# Matching a target transverse speed of sound within crystals of space group I4mm that contain germanium

This search covers 11 crystals of space group I4mm that contain germanium. The target transverse speed of sound is 3.1 km/s, within 0.1 km/s. Candidates are calculated one after the other with SevenNet-l3i5 in SevenNet 0.13.0.

The candidates, with their known mean atomic mass:

```
candidate	mean atomic mass (u)
Fe2SiGe3	60
YCu2SiGe	63
TaNb3Ge4Sn2Sb2	103
TaWGe	146
VWGe	102
TiWGe	101
TaNb3Zn2Ge4Sb2	94
TaNb3In2Ge4Sb2	102
WSiGe	95
Fe2Si3Ge	45
TaNb3Ge4Sb2As2	95
```

The choice uses a trend seen before in crystals of space group I4mm that contain germanium. Crystals of this kind with a higher mean atomic mass mostly have a lower transverse speed of sound.

Start with TaWGe. The run gives 2.1 km/s. Too low. So the next candidate has a lower mean atomic mass. This is YCu2SiGe, at 63 u. Result: 2.7 km/s. The last result is too low, so the search moves to a lower mean atomic mass. Fe2Si3Ge (45 u) gives 3.1 km/s. The result is within the tolerance. This crystal is the answer. The search took three runs.